For GaIn2Sb3 (Cc), which share of In replaced by Al brings the band gap to 1.005 eV, within 0.030 eV? We calculate it with r2SCAN, using VASP. The available runs are at 25, 50, 75 and 100 % only.

The first run, at 75 %, gives 0.861 eV. This is below the target, and one run is not enough to know which way to move. At 25 % the result is 0.393 eV. Drawing a line through the last two points puts the target near 90 %. We take 100 %, the closest option, and get 0.998 eV. This is close enough to 1.005 eV, within the tolerance. The search ends after three runs.